This section concerns the strain along [100] under uniaxial stress needed for the volume per atom of TiAl (P4/nmm) to reach 16.283 Å³, within a tolerance of 0.007 Å³. I ran vdW-DF-cx calculations in SIESTA at successive settings. Calculations can be carried out only at the following settings: -1.5, -1, -0.5 and 0 %.

The initial calculation at 0 % resulted in 16.373 Å³.

Given that stretching a crystal usually gives it more volume, and that the value so far was too high, the appropriate next setting was -1 %. At this setting I found 16.284 Å³.

With this value inside the tolerance, I stopped the search after two runs in total.